### Searching crystals that contain hafnium for a wanted minimum direct gap

Here the search runs over crystals, not settings: 8 crystals that contain hafnium, each calculated in turn with r2SCAN in the unnamed code, until one has a minimum direct gap of 3.7 eV within 0.1 eV. The structures used here come from an earlier relaxation with LDA, a different method.

We already have the mean atomic mass for all of them, as listed below.

| candidate | mean atomic mass (u) |
|---|---|
| HfTiO4 (P-4m2) | 48 |
| Zr3HfS8 (P-4m2) | 59 |
| Zr3HfO8 (P-4m2) | 48 |
| Hf5GeN8 (I-4) | 77 |
| SrCaHf4Sn2O12 (I4/mmm) | 64 |
| Zr3HfSe8 (P-4m2) | 90 |
| ZrHfO4 (P-4m2) | 56 |
| HfSi2GeSn2N8 (Pm) | 47 |

Earlier results for crystals that contain hafnium show that those with a higher mean atomic mass mostly have a smaller minimum direct gap. We use this to guide the choice.

Starting with ZrHfO4, we get a minimum direct gap of 5.0 eV. To come down, we choose SrCaHf4Sn2O12, whose mean atomic mass is higher, at 64 u. Its result is 3.7 eV. This is the crystal we were looking for.